## Finding the shear strain between [0001] and [11-20] at which B6As (R-3m) reaches the wanted band gap

At what shear strain between [0001] and [11-20] does B6As (R-3m) reach a band gap of 2.479 eV, to within 0.010 eV? I run LDA calculations in CP2K to answer that. I can run the calculations at 0, +0.75, +1.5 and +2.25 % and at no other settings.

The first run, at +0.75 %, gives 2.620 eV. The value lies above the target. To find the direction, I add a run at 0 %, which gives 2.686 eV. A straight line through the last two results points to about +2.35 %. I run +2.25 %, the closest setting available, and it gives 2.484 eV. That result is close enough to 2.479 eV, and the search ends after three runs.